### Matching a required density within a set of crystals that contain sulfur

Which of 10 crystals that contain sulfur has a density of 3.677 g/cm³, within 0.200 g/cm³? This was determined by calculating the density of one candidate at a time in VASP with OFR2. The known values of mean atomic mass for all candidates are given in the following table.

| candidate | mean atomic mass (u) |
|---|---|
| MgCdS2 (Cm) | 50.2 |
| Cd6SeS5 (P3m1) | 76.1 |
| SiS2 (I-42d) | 30.7 |
| HfS (NiAs type) | 105.3 |
| AlGaAu2S4 (I-4) | 77.4 |
| Ba5Se4S (Immm) | 103.5 |
| Cu3AsS4 (P-43m) | 49.2 |
| Pb2SeS (P4/mmm) | 131.4 |
| Cd4Te2SeS (Cm) | 102.0 |
| CuS (P6_3mc) | 47.8 |

Since earlier results for crystals that contain sulfur show that a higher density is mostly found together with a higher mean atomic mass, the candidates were chosen accordingly.

The search begins with Cd4Te2SeS. Its density comes out as 5.615 g/cm³.

This is too high, so a crystal with a lower mean atomic mass is taken next: Cd6SeS5, with a mean atomic mass of 76.1 u. It gives 4.965 g/cm³.

Too high a value is obtained, so the search moves to a lower mean atomic mass. MgCdS2, at 50.2 u, gives 3.547 g/cm³.

This is therefore the crystal that was being looked for, with the target of 3.677 g/cm³ met within tolerance.